# Finding the pressure that gives LiHf2SbO6 (I-42m) a target effective hole mass

Problem: find the pressure for which the effective hole mass of LiHf2SbO6 (I-42m) is 1.25 mₑ, within 0.01 mₑ. Method: calculations with PBEsol, carried out in VASP 6.6.1. Keep in mind that the crystal can be computed at 0, 2, 4 and 8 GPa only.

We start at 2 GPa. The result is 1.30 mₑ. Too high so far. To learn which way the value moves, we make a second run at 4 GPa, which gives 1.25 mₑ. This is within the tolerance of the target, so the search ends here.